We looked for a density of 12.2 g/cm³, within 0.2 g/cm³, among 10 crystals that contain tungsten. One candidate at a time was calculated with vdW-DF-C09 in SIESTA 5.4.2.

The candidates and their known mean atomic mass are listed below.

| candidate | structure | mean atomic mass (u) |
|---|---|---|
| WAsI | Pm | 128.55 |
| TaNbW2Se8 | P-6m2 | 106.11 |
| WC | R3m | 97.93 |
| Sr2MgWO6 | I4/m | 47.94 |
| WO3 | Cmcm | 57.96 |
| TaWTe3S | P3m1 | 129.94 |
| NbWC | P3m1 | 96.25 |
| NbWS4 | P-6m2 | 67.50 |
| TaWO4 | I-4m2 | 71.46 |
| TiWO4 | P-6m2 | 49.28 |

For crystals that contain tungsten, earlier results indicate that the density is mostly higher where the mean atomic mass is higher. The choice of candidates follows this trend.

TiWO4 was calculated first and gave a density of 7.3 g/cm³. The value was too low. The next candidate, WC, has a higher mean atomic mass of 97.93 u, and it gave 15.6 g/cm³. From the last two results, a linear estimate puts the target at a mean atomic mass of roughly 78.00 u. Among those left, TaWO4 is nearest with 71.46 u. It yielded 10.7 g/cm³. With the result below the target, we turned to NbWC, whose mean atomic mass of 96.25 u is higher. It yielded 12.2 g/cm³. It is therefore the crystal that was looked for. The search required four runs.